Films that contain cadmium and their ionisation energies: finding a match

Let's find which of 13 films that contain cadmium reaches an ionisation energy of 5.9 eV, within 0.1 eV. The ionisation energy of each candidate comes from PBEsol in GPAW, one at a time.

Each candidate's band gap is already known from earlier calculations, and the table shows them.

| candidate | crystal structure | film | band gap (eV) |
|---|---|---|---|
| CsCdBr3(10-10) | P6_3/mmc | 6.6 Å | 3.233 |
| CdHgS2(100) | Pmn2_1 | 6.2 Å | 1.663 |
| Cd2TeSe(110) | – | 9 Å, Te at the surface | 1.224 |
| Cd2SeS(110) | – | 8 Å, S at the surface | 0.358 |
| CdHg2Te3(010) | Imm2 | 6.9 Å | 1.051 |
| Mg2Cd3Te3Se2(010) | Cm | 4.5 Å | 2.325 |
| MgZnCdO3(11-20) | P3m1 | 6.2 Å | 1.008 |
| Cd5Te2S3(110) | – | 10 Å, Te at the surface | 0.866 |
| Cd2AsI(11-20) | R3m | 9.0 Å | 1.192 |
| Na2CdCl4(010) | Pbam | 5.9 Å | 3.992 |
| Cd5S3O2(110) | – | 10 Å, O at the surface | 0.715 |
| CdSe(11-20) | wurtzite | 4.3 Å | 2.150 |
| TaVCdO6(010) | Cm | 7.4 Å | 2.375 |

Earlier results for films that contain cadmium show that those with a larger band gap mostly have a higher ionisation energy. That gives us a way to choose the next candidate. So we try Cd2TeSe(110) first, and the ionisation energy is 5.2 eV. The value is below the target, so we move to TaVCdO6(010), with its larger band gap of 2.375 eV. It gives 6.8 eV. Using a straight line through the two latest results, we'd want a band gap of about 1.728 eV. Among those left, CdHgS2(100) is nearest at 1.663 eV, and its result is 5.9 eV. That is within the tolerance, so this crystal is the one we were looking for, found after three runs.